A sequence of runs with PBEsol in GPAW 26.7.0 is carried out to identify the strain along [111] under uniaxial stress at which the volume per atom of CaSn3 (Cu3Au type) equals 25.55 Å³ within 0.03 Å³. The settings considered here are restricted to -2.4, -1.2, 0, +1.2 and +2.4 %.

The search is begun at 0 %, where 25.72 Å³ is found. It is known that stretching a crystal usually gives it more volume. With the current value too high, the calculation was therefore repeated at -1.2 %, which yielded 25.56 Å³. This meets the target: at -1.2 %, a value of 25.56 Å³ is obtained, after two runs in total.